## Search over pressure for a target mean nearest-neighbour distance in Cs2PbO3 (Cmc2_1)

The task was to find the pressure at which the mean nearest-neighbour distance of Cs2PbO3 (Cmc2_1) reached 2.335 Å, within 0.002 Å. This was determined with PBEsol+D3 calculations in SIESTA. Runs were restricted to 0, 1, 2 and 4 GPa.

The search started at 0 GPa, which gave 2.382 Å. The last result was too high. The next setting, 2 GPa, was chosen on the side indicated by the fact that pressure usually brings the atoms closer together. It gave 2.356 Å. A straight line through the last two runs reached the target at about 3.6 GPa. The nearest available setting was 4 GPa, which gave 2.336 Å. The result met the target of 2.335 Å within the tolerance, so no further runs were made.